For 13 crystals of space group Cc, an effective electron mass of 0.611 mₑ is sought, within 0.050 mₑ. One candidate at a time is calculated, using r2SCAN in VASP.

The band gap of each candidate is known from earlier calculations. The values are listed below.

```
candidate,band gap (eV)
GaInS3,1.82
InCdAgSe3,0.33
Na3BSe2S,2.63
SnSiO4,3.68
Ge2SiN4,3.15
MgZn3O4,1.84
Zn2Cd2SnTe5,1.42
Li2SnTe3,1.32
In3AsP2,0.70
AgHgAsTe3,1.00
Sb2TeSeS,1.21
TiSiN2O,2.82
Mg2GeSnO6,2.70
```

Among crystals of space group Cc, a larger band gap has mostly been found together with a larger effective electron mass. The choice of candidates is guided by this.

The first choice is TiSiN2O, with a result of 6.109 mₑ. Too high a value is found. Next comes InCdAgSe3, whose band gap is smaller, at 0.33 eV. The result is 0.060 mₑ. From a straight line through the last two results, about 0.56 eV is expected for the band gap. In3AsP2 is nearest among those left, with 0.70 eV. It gives 0.050 mₑ. The rule of thumb fails for In3AsP2. Its result lies further from the target. The band gap alone is not enough. The search proceeds. We are below the target, and a crystal with a larger band gap comes next: AgHgAsTe3, at 1.00 eV. Its result is 0.344 mₑ. A straight line through the last two results puts the target at a band gap of about 1.27 eV. Of the crystals left, Li2SnTe3 comes nearest, with 1.32 eV. It gives 0.591 mₑ. With this crystal, the search is complete after five runs.